Choice of share of Zr replaced by Hf for a target maximum zone-centre vibration frequency of ZrO2 (P4_2/nmc)

For ZrO2 (P4_2/nmc), the share of Zr replaced by Hf giving a maximum zone-centre vibration frequency of 689.18 cm⁻¹ (within 1.00 cm⁻¹) is determined by PBEsol calculations in the unnamed plane-wave code. Only the settings 0, 25, 50, 75 and 100 % are accessible to the calculations.

We start at 25 % and obtain 691.23 cm⁻¹. Too high, and the direction is not yet known. A probe at 75 % gives 699.09 cm⁻¹. The direction was wrong. A run on the other side, at 0 %, gives 685.93 cm⁻¹. The target of 689.18 cm⁻¹ lies between the results for 0 % and 25 %, which are neighbouring settings, yet neither result is within tolerance. The search ends without a match. The nearest result, 691.23 cm⁻¹, comes from 25 %. Linear interpolation places the target at about 15 %.